## Searching crystals of two elements for a wanted mean nearest-neighbour distance

Which of 9 crystals of two elements has a mean nearest-neighbour distance of 2.211 Å, within 0.020 Å? We calculate the mean nearest-neighbour distance for one candidate at a time with MACE-MPA-0 in MACE. Each candidate comes with a known mean atomic mass, as listed below.

| candidate | mean atomic mass (u) |
|---|---|
| NbRe (Cmme) | 139.56 |
| HfS2 (Pca2_1) | 80.87 |
| NbAs (I4_1md) | 83.91 |
| Fe4P (Pm-3m) | 50.87 |
| Ge7Sn (R3m) | 78.39 |
| BaIn4 (I4/mmm) | 119.32 |
| VB2 (P6/mmm) | 24.19 |
| TiW3 (Cmmm) | 149.85 |
| Zn3P2 (Pn-3m) | 51.62 |

Among crystals of two elements, a higher mean atomic mass has mostly gone together with a larger mean nearest-neighbour distance in earlier results. This helps us decide which candidate to try. NbRe goes first, with a mean nearest-neighbour distance of 2.713 Å. The value is too high. Ge7Sn has a lower mean atomic mass, namely 78.39 u, so it comes next, giving 2.494 Å. The result is above the target, so we pick a crystal with a lower mean atomic mass. Fe4P, at 50.87 u, gives 2.213 Å. This crystal meets the target of 2.211 Å within the tolerance, which ends the search after three runs.